### Search among crystals that contain fluorine for a wanted volume per atom

This search went through 13 crystals that contain fluorine to find one with a volume per atom of 16.76 Å³, within 0.20 Å³, with the volume per atom obtained for each candidate in turn from PBE+U calculations in VASP 6.6.1.

Before the search, the mean atomic mass of every candidate was already known. The values are listed here.

```
candidate           mean atomic mass (u)
K4CdNi3F12 (R-3m)                  33.64
Cs2CaMnF6 (P4/mmm)                 47.48
CsV2F7 (C2/c)                      36.78
MnCuF4 (Cmmm)                      32.41
LiLaMn2F8 (I422)                   33.98
CsFeF3 (P6_3/mmc)                  49.15
RbK2MnF5 (P4/mbm)                  34.84
NaNi2BiF8 (I422)                   41.78
MnCd2OF4 (Cmcm)                    46.47
NaLiCoF4 (P4_122)                  23.55
K2Fe2O3F2 (C2/m)                   30.65
LiVF4 (P2_1/c)                     22.31
ZnFeAgF6 (P321)                    38.12
```

The choice of the next candidate followed earlier results for crystals that contain fluorine, in which a higher mean atomic mass was mostly accompanied by a larger volume per atom.

The calculation for the first candidate, LiLaMn2F8, gave 13.43 Å³.

The result was below the target, and we moved to a higher mean atomic mass with MnCd2OF4 (46.47 u), which gave 16.68 Å³.

With this result close enough to 16.76 Å³, the search among the crystals was complete.